I want to know at which pressure the lattice parameter c of HfAu2 (I4/mmm) comes to 8.62 Å, within 0.01 Å. To find out, I run WC calculations in GPAW 26.7.0. I can only run the calculation at the following settings: 0, 3, 6 and 9 GPa.

My first run is at 0 GPa. The result is 8.70 Å. My result is too high at this point. Since pressure usually shortens the lattice parameters, the next setting should be 3 GPa. It gives 8.67 Å. The linear estimate from the last two runs puts the target at about 8.0 GPa. The nearest setting I can use is 9 GPa, and there I get 8.61 Å. That is close enough to the target of 8.62 Å, and I stop after three runs.